This search covers 13 crystals of space group R-3c. We seek a formation energy of -0.8708 eV/atom within 0.1000 eV/atom. Each candidate is calculated in turn with r2SCAN in GPAW 26.7.0. Known values of volume per atom from earlier calculations:

```
candidate  volume per atom (Å³)
Fe2S3                     13.78
AgNO3                     13.11
Cu5Mo                     12.42
ZnCO3                      9.32
CdPbO3                    14.43
ZnGeO3                    11.07
TaCu5                     12.76
CdCO3                     11.49
ZnSe3C                    20.45
ZnSiO3                    10.67
AlBiO3                    10.82
NbCu5                     12.79
MgCO3                      9.30
```

The choice follows a trend from earlier results for crystals of space group R-3c: where the volume per atom is larger, the formation energy is mostly higher.

The first candidate is ZnSe3C. Its formation energy comes out at 0.1886 eV/atom.

Too high, so a crystal with a smaller volume per atom is tried: CdPbO3, at 14.43 Å³, which gives -0.9269 eV/atom.

The target is met by CdPbO3, at -0.9269 eV/atom. In total, we made two runs.